Tuning AlGa4P5 (Imm2) to a set density through the biaxial strain in the (001) plane

This entry searches for the biaxial strain in the (001) plane at which AlGa4P5 (Imm2) has a density of 3.775 g/cm³, within 0.008 g/cm³. All runs use PET-OMat-S in UPET. Runs are available only at -3.6, -2.4, -1.2 and 0 %.

The first run is at 0 %. It gives 3.666 g/cm³. The value is too low, and stretching a crystal usually lowers its density. So -1.2 % comes next. It gives 3.717 g/cm³. A linear estimate from the last two runs puts the target at about -2.6 %. The next run is at -2.4 %, the nearest setting. Result: 3.770 g/cm³. This is within the tolerance. The search ends.